Status of the search among crystals of two elements for a wanted volume per atom

The task is to find, among 9 crystals of two elements, a crystal whose volume per atom is 14.40 Å³ to within 0.40 Å³. Each candidate is calculated separately using GPAW with BLYP+D3. Here is the mean atomic mass of every candidate, known in advance.

\begin{tabular}{lr}
\hline
candidate & mean atomic mass (u) \\
\hline
SiC (P6\_3mc) & 20.05 \\
TaS2 (P6\_3/mmc) & 81.69 \\
SnO2 (P4\_2/mnm) & 50.24 \\
SnSe2 (CdI2 type) & 92.22 \\
ZnO (wurtzite) & 40.69 \\
GaP (wurtzite) & 50.35 \\
TiO2 (P4\_2/mnm) & 26.62 \\
TaS2 (CdI2 type) & 81.69 \\
MoP (WC type) & 63.46 \\
\hline
\end{tabular}

I used a trend from earlier results for crystals of two elements. Those with a higher mean atomic mass mostly also have a larger volume per atom.

I started with SnSe2. Its volume per atom comes out as 28.08 Å³. Above target, so the next candidate is ZnO, with a lower mean atomic mass of 40.69 u. It gives 12.27 Å³. Drawing a straight line through the two latest results suggests a mean atomic mass of roughly 47.63 u. The closest remaining crystal is SnO2, at 50.24 u, which yields 12.46 Å³. The value is below the target. I therefore chose MoP, with its higher mean atomic mass of 63.46 u, and got 14.63 Å³. This crystal meets the target of 14.40 Å³, and I stopped the search here.